The question is which of 14 crystals that contain lead has an elastic constant C33 of 204 GPa, to within 9 GPa. The elastic constant C33 is calculated for one candidate at a time with MACE-MPA-0 in MACE. The table below gives the formation energy of every candidate, taken from earlier calculations.

```json
[
  {"candidate": "Nb4ZnPbC2", "structure": "P-6m2", "formation energy (eV/atom)": -0.34},
  {"candidate": "Sr2SnPbO6", "structure": "P4/mmm", "formation energy (eV/atom)": -2.04},
  {"candidate": "HgPbS2", "structure": "R-3m", "formation energy (eV/atom)": -0.24},
  {"candidate": "KPbAs", "structure": "P6_3/mmc", "formation energy (eV/atom)": -0.19},
  {"candidate": "CaHf2PbO6", "structure": "P4/mmm", "formation energy (eV/atom)": -3.05},
  {"candidate": "Sr2RuPbO6", "structure": "P4/mmm", "formation energy (eV/atom)": -1.79},
  {"candidate": "YPbPS", "structure": "P4/mmm", "formation energy (eV/atom)": -1.01},
  {"candidate": "MgPbSeC", "structure": "R3m", "formation energy (eV/atom)": 0.50},
  {"candidate": "HfSnPb2O6", "structure": "P4/mmm", "formation energy (eV/atom)": -2.11},
  {"candidate": "Sr2HfPbO6", "structure": "P4/mmm", "formation energy (eV/atom)": -2.63},
  {"candidate": "CaPbO2", "structure": "P-6m2", "formation energy (eV/atom)": -1.97},
  {"candidate": "SiGe2Pb3", "structure": "P3m1", "formation energy (eV/atom)": 0.32},
  {"candidate": "Nb3SnPb2O9", "structure": "P4/mmm", "formation energy (eV/atom)": -2.04},
  {"candidate": "MgHgPb2As4", "structure": "I-4", "formation energy (eV/atom)": 0.03}
]
```

Earlier results for crystals that contain lead show that those with a higher formation energy mostly have a lower elastic constant C33, which guides the choice here.

Starting with CaPbO2: 223 GPa.

Above target, hence a candidate with a higher formation energy: Sr2RuPbO6, with −1.79 eV/atom, giving 210 GPa.

That matches the target of 204 GPa. Search closed after two runs.